## Picking one of the crystals of two elements by its density

Which crystal should we pick? The candidates are 11 crystals of two elements. The goal is a density of 2.5 g/cm³, within 0.3 g/cm³. We compute the density of each candidate separately, with LDA in SIESTA 5.4.2.

The mean atomic mass needs no new calculation. Here are the known values for all candidates.

```
candidate  structure  mean atomic mass (u)
NiO        rock salt                    37
La2O3           P321                    65
SiO2           I-42d                    20
HgS        rock salt                   116
SnS2       CdI2 type                    61
SiO2             R32                    20
TiAu       CsCl type                   122
FeO        rock salt                    36
BN                P1                    12
HfS2       CdI2 type                    81
MgSe       rock salt                    52
```

We can use a trend seen in crystals of two elements. Those with a higher mean atomic mass mostly have a higher density.

1. First up: FeO. We get a density of 6.4 g/cm³.
2. Above the target, so the next candidate should have a lower mean atomic mass. BN, at 12 u, gives 2.5 g/cm³.

That is our crystal. In total we made two runs.